# Band gap of SiGe2 (Cmcm) as a function of thickness of a hydrogen-capped film with (001) faces

We want the thickness of a hydrogen-capped film with (001) faces that brings the band gap of SiGe2 (Cmcm) to 0.779 eV. A deviation of up to 0.030 eV is accepted. The runs use PBE, in VASP 6.6.1. We can only run the calculations at 6.6, 9.9, 13.1 and 16.4 Å.

A first calculation at 16.4 Å gives 0.271 eV. Starting at an extreme setting gave a value that was too low. Only one direction is now open. The next run uses 9.9 Å and returns 0.496 eV. We have not gone far enough. The next run is at 6.6 Å, a step further on. It returns 0.787 eV. That lies within the tolerance. The search is complete after three runs.

Here are all the runs from this section, listed in the order they were made.

```
thickness (Å)  band gap (eV)
16.4                   0.271
9.9                    0.496
6.6                    0.787
```